Which of 10 crystals with the half-Heusler structure has a minimum direct gap of 1.60 eV, within 0.10 eV? To answer this, we calculate the minimum direct gap of one candidate after another with rSCAN in VASP. The table below lists the mean nearest-neighbour distance of the candidates, as obtained in earlier calculations.

<table>
<tr><th>candidate</th><th>mean nearest-neighbour distance (Å)</th></tr>
<tr><td>HfPtGe</td><td>2.65</td></tr>
<tr><td>TiNF</td><td>2.12</td></tr>
<tr><td>LiCdP</td><td>2.64</td></tr>
<tr><td>LiMgP</td><td>2.59</td></tr>
<tr><td>ZrNF</td><td>2.24</td></tr>
<tr><td>YPtSb</td><td>2.85</td></tr>
<tr><td>HfNiSi</td><td>2.49</td></tr>
<tr><td>HfNF</td><td>2.21</td></tr>
<tr><td>HfPtSi</td><td>2.62</td></tr>
<tr><td>TiRuTe</td><td>2.64</td></tr>
</table>

Earlier results for crystals with the half-Heusler structure show that those with a larger mean nearest-neighbour distance mostly have a smaller minimum direct gap. This guides the choice of the next candidate.

1. Starting with HfPtSi, we obtain 2.47 eV.
2. Too high a value calls for a larger mean nearest-neighbour distance. The next candidate is HfPtGe, at 2.65 Å, and it yields 1.58 eV.

This meets the requirement, and the search is complete after two runs.